**Setting the Young's modulus of AlAs (zinc blende) by varying the share of Al replaced by B**

We look for the share of Al replaced by B that brings the Young's modulus of AlAs (zinc blende) to 158 GPa, allowing a tolerance of 9 GPa. The calculations use PET-OMAD-S in UPET 0.3.1. Since calculations could be done at 0, 25, 50, 75 and 100 % only, the question must be answered among these values.

Starting at 25 %, we find 108 GPa. We are below the target, but one result is not enough to fix the direction. A run at 0 % gives 93 GPa. We moved away from the target, so we reverse and run at 75 %. The result is 175 GPa. A linear estimate based on the last two results gives about 59 %. The closest setting available is 50 %, and there the result is 132 GPa. Here the search finds no suitable setting. 158 GPa falls between the results of 50 % and 75 %, two neighbouring settings, and both lie outside the tolerance. The closest result is that of 75 %, namely 175 GPa, and a linear interpolation suggests 65 %.